We sought the biaxial strain in the (001) plane at which the Fermi velocity of Zr2CN (P4/mmm) reaches 8.60 ×10⁵ m/s, within 0.01 ×10⁵ m/s, using r2SCAN calculations in VASP. For the geometries, we relied on an earlier relaxation with PBE. Only the settings -2.4, -1.2, 0, +1.2 and +2.4 % are accessible in the present set of runs.

At +2.4 %, the initial calculation yields 8.31 ×10⁵ m/s. +1.2 % was tried next, because the first run, made at the end of the range of settings, gave a value that was too low and left candidates on one side only. It gave 8.39 ×10⁵ m/s. A straight line through the last two runs reaches the target at about −1.9 %. The nearest available setting, −2.4 %, gives 8.60 ×10⁵ m/s. This lies within the tolerance, and the search for 8.60 ×10⁵ m/s ended after three runs.